Using LDA in VASP, I searched for the biaxial strain in the (001) plane at which SnPbTeS (Pmm2) has an in-plane stress of -1.00 GPa, within 0.10 GPa. Calculations are possible at -1, -0.5, +0.5 and +1 % only, and at no other setting.

My first run was at -0.5 %, and the result is -0.49 GPa. So far the value is too high. Since more stretching needs more tensile stress, I moved to -1 %, which gives -0.99 GPa. This is within the tolerance, so I ended the search here.